# Crystals that contain zirconium: selection by formation energy

Among 10 crystals that contain zirconium, one is sought whose formation energy equals −2.67 eV/atom within 0.08 eV/atom. Each candidate is calculated in turn with SevenNet-l3i5 in SevenNet.

For all candidates, the mean atomic mass is available in advance, as shown below.

| candidate | mean atomic mass (u) |
|---|---|
| ZrHf3N2 (Imma) | 109 |
| ZrHfPb2O6 (P4mm) | 78 |
| Sr2ZrSnO6 (P4/mmm) | 48 |
| ZrTi3O8 (P-4m2) | 30 |
| ZrTiS3O (Amm2) | 42 |
| Sr2ZrSnO6 (P4/mbm) | 48 |
| LuZrPt4 (C2/m) | 174 |
| ZrHfC2 (R-3m) | 73 |
| ZrTiO4 (P2_1) | 34 |
| Zr3SiO8 (P2/m) | 36 |

For crystals that contain zirconium, earlier results show a general trend: where the mean atomic mass is higher, the formation energy is mostly higher. This trend guides the choice. For the first candidate, ZrHfPb2O6, the calculated formation energy is −2.50 eV/atom. The result lies above the target, so the search turns to ZrHfC2, whose mean atomic mass of 73 u is lower. Its calculated value is −0.93 eV/atom. The calculation for ZrHfC2 does not follow the expected trend and takes the result further from the target. This indicates that more than the mean atomic mass is involved, and the search carries on. Since the result is above the target, a crystal with a lower mean atomic mass is chosen next. This is ZrTi3O8, whose mean atomic mass is 30 u, and its result is −3.10 eV/atom. Since the result is below the target, a crystal with a higher mean atomic mass is chosen next. This is Sr2ZrSnO6 (P4/mbm), whose mean atomic mass is 48 u, and its result is −2.73 eV/atom. This crystal meets the target of −2.67 eV/atom within the tolerance, and the search ends after four runs.